The aim is to find the strain along [001] under uniaxial stress at which the uniaxial stress of Cu3AsSe4 (I-42m) equals -0.311 GPa to within 0.060 GPa. Calculations were performed with PBEsol in VASP 6.6.1. The computed settings are restricted to -1.5, -0.75, +0.75 and +1.5 %.

The first run, at +0.75 %, gives 0.315 GPa. Because more stretching needs more tensile stress and the present value is too high, setting -1.5 % was taken next. It gave -0.596 GPa. Drawing a straight line through the last two points places the target at about -0.80 %. The run at -0.75 %, the nearest available setting, gives -0.300 GPa. This meets the target within the tolerance, so the search terminates.